Which pressure gives K2Te (antifluorite) a lattice parameter a of 7.931 Å, within 0.030 Å? Runs with PET-OMAD-S in UPET 0.3.1 settle it. Runs can be done only at 0, 1, 2, 3 and 4 GPa.

Starting point: 0 GPa, giving 8.093 Å.

The value so far is too high. Since pressure usually shortens the lattice parameters, the next setting is 1 GPa, which gives 7.919 Å. That meets the target 7.931 Å within the tolerance. Search complete after two runs.